Here is a search problem. Which of these 15 silicon-doped crystals has a maximum gap near the Fermi level of 0.8 eV to within 0.1 eV? We answer it with the unnamed plane-wave code at the r2SCAN level, one candidate after another.

The table below lists the distance to the site's neighbours of each candidate, known from earlier calculations.

| candidate | crystal structure | defect | mean distance to neighbours (Å) |
|---|---|---|---|
| Ga5InN6 | P3m1 | Si-doped, cell of 36 atoms | 1.789 |
| LiC2O2 | C2/m | Si-doped, cell of 50 atoms | 1.554 |
| Al6Ge5 | R-3c | Si-doped, cell of 44 atoms | 2.546 |
| Al2TeC | R3m | Si-doped, cell of 64 atoms | 1.814 |
| Na3InP2O8 | C2/m | Si-doped, cell of 56 atoms | 1.626 |
| GaAlAs2 | Pmn2_1 | Si-doped, cell of 32 atoms | 2.414 |
| CaGe2O5 | Pbam | Si-doped, cell of 32 atoms | 1.752 |
| Ge2N2O | Cmc2_1 | Si-doped, cell of 40 atoms | 1.709 |
| ScAlN2 | Cm | Si-doped, cell of 36 atoms | 2.007 |
| MgAlInSe4 | I-4 | Si-doped, cell of 56 atoms | 2.292 |
| LiNbO3 | R3c | Si-doped, cell of 40 atoms | 1.813 |
| CuSbS2 | Pnma | Si-doped, cell of 32 atoms | 2.433 |
| BeCdGe2As4 | I-4 | Si-doped, cell of 40 atoms | 2.393 |
| Ga3As2P | I-4m2 | Si-doped, cell of 30 atoms | 2.377 |
| MgGa2GeN4 | I-4 | Si-doped, cell of 40 atoms | 1.774 |

Earlier results for silicon-doped crystals show that those with a larger distance to the site's neighbours mostly have a smaller maximum gap near the Fermi level. We use this to guide the choice.

We start with Si-doped Ge2N2O, which gives 3.5 eV. That's above the target. Next is Si-doped CuSbS2, whose distance to the site's neighbours is larger at 2.433 Å, and it gives 0.3 eV. The last two results define a straight line that meets the target at a distance to the site's neighbours of around 2.320 Å. The nearest remaining crystal is Si-doped MgAlInSe4 (2.292 Å), which gives 2.2 eV. A linear estimate from the last two results suggests a distance to the site's neighbours of roughly 2.396 Å. We take Si-doped BeCdGe2As4, whose distance to the site's neighbours of 2.393 Å is nearest, and get 0.7 eV. This crystal fits the target, and the search is done.